Among 11 crystals that contain magnesium, we look for one with a band gap of 1.309 eV, to within 0.200 eV. Each candidate is calculated in turn, with PBEsol in VASP. From earlier calculations we already know the formation energy of each candidate:

```
candidate       structure  formation energy (eV/atom)
Mg2Zn3CdTe2Se4         Cm                       -0.72
MgZn2Te2Se          I-4m2                       -0.59
Mg2AgSn2         I4_1/amd                       -0.12
Mg4TiSiO8           F-43m                       -2.93
LiMg2Pt          P6_3/mmc                       -0.48
MgH2SO5              C2/c                       -1.80
MgCd2S3              P3m1                       -0.88
Mg3GaP              Pm-3m                       -0.02
MgSn3O4               P-1                       -1.61
Mg2In2HgSn             Pm                       -0.12
Cs2Mg2I3Br3            Pm                       -1.63
```

Among crystals that contain magnesium, a higher formation energy mostly goes with a smaller band gap, according to earlier results. That helps us pick the next candidate.

Our first calculation, for Mg3GaP, gives 0.000 eV. Too low, so we move to a lower formation energy and try MgZn2Te2Se (-0.59 eV/atom), which gives 1.352 eV. Close enough to 1.309 eV. This crystal is the one we were after.